Calculations with SevenNet-l3i5+D3(BJ) in SevenNet are used to find the share of Cl replaced by Br at which the density of CdCl2 (P-4m2) comes to 3.674 g/cm³, within 0.050 g/cm³. The choice is limited to 0, 25, 50, 75 and 100 %, since these are the only settings at which runs can be made.

A first run is made at 75 %. It gives 4.274 g/cm³. This lies above the target. To see which way the value moves, a second run is made at 50 %, which gives 4.076 g/cm³. Moving on in the same direction, the next run at 0 % gives 3.571 g/cm³. With the target between the results at 0 % and 50 %, the next setting is 25 %, inside that range. The result is 3.818 g/cm³. Since the results for 0 % and 25 % bracket 3.674 g/cm³ but neither is within the tolerance, no available setting meets the target. The closest result, 3.571 g/cm³, comes from 0 %. A linear estimate between the two puts the target at approximately 10 %.